We sought the pressure at which the volume per atom of Hf2GeSnO8 (Immm) reaches 11.62 Å³, within 0.03 Å³. The volume per atom was calculated with MACE-MPA-0 in MACE. Only 0, 2.5, 5, 7.5 and 10 GPa are available as settings for the runs.

At 0 GPa, the result is 11.94 Å³.

It is known that pressure lowers the volume per atom. The result so far was too high, so the next setting was 2.5 GPa. This gave 11.78 Å³.

A straight line through the last two runs reaches the target at about 5.0 GPa. The nearest available setting is 5 GPa, which gives 11.64 Å³.

The target was 11.62 Å³, and this result is within the tolerance. The search ended after three runs.